At what pressure does the lattice parameter c of NiCu2Ag3Sn2 (R3m) come to 21.451 Å within 0.040 Å? I determined this with PBEsol calculations in VASP 6.6.1. The available runs cover 0, 4, 8, 12 and 16 GPa and nothing in between.

Starting at 0 GPa, I obtain 22.151 Å. At this point the value was too high, and it is known that pressure usually shortens the lattice parameters. Following that, I tried 8 GPa, which gave 21.644 Å. From a straight line through the last two runs I expect the target near 11.0 GPa, so I go to 12 GPa, the closest available. The result is 21.454 Å. This lies close enough to the target of 21.451 Å, and I stopped after three runs.